Among 10 films with (110) faces that contain fluorine, the search looks for an ionisation energy of 8.27 eV, within 0.10 eV. Each candidate is calculated in turn with PBEsol in Quantum ESPRESSO 7.5. For each candidate, the mean nearest-neighbour distance from earlier calculations is as follows.

| candidate | crystal structure | film | mean nearest-neighbour distance (Å) |
|---|---|---|---|
| BaZnF4(110) | Cmc2_1 | 8.0 Å | 2.08 |
| ZrNF(110) | half-Heusler | 9.1 Å | 2.14 |
| CsRbNiF6(110) | F-43m | 12.3 Å | 2.05 |
| Cs2InAgF6(110) | Fm-3m | 6.4 Å | 2.27 |
| CsF(110) | rock salt | 10.5 Å | 2.86 |
| CsKSiF6(110) | F-43m | 6.1 Å | 1.95 |
| LiAlF4(110) | P-43m | 8.8 Å | 1.72 |
| K2SiF6(110) | Fm-3m | 5.7 Å | 1.92 |
| Cu5Cl3F2(110) | – | 9 Å, F at the surface | 2.10 |
| SrF2(110) | fluorite | 10.2 Å | 2.44 |

Earlier results for films with (110) faces that contain fluorine show that those with a larger mean nearest-neighbour distance mostly have a lower ionisation energy. This guides the choice here. First: LiAlF4(110), with an ionisation energy of 9.65 eV. Too high. Next comes CsKSiF6(110), with a larger mean nearest-neighbour distance of 1.95 Å, giving 7.79 eV. On a straight line through the last two points, the target lies near a mean nearest-neighbour distance of 1.89 Å. K2SiF6(110) (1.92 Å) is nearest and yields 8.29 eV. The match to 8.27 eV identifies this crystal as the one sought. Three runs were made in all.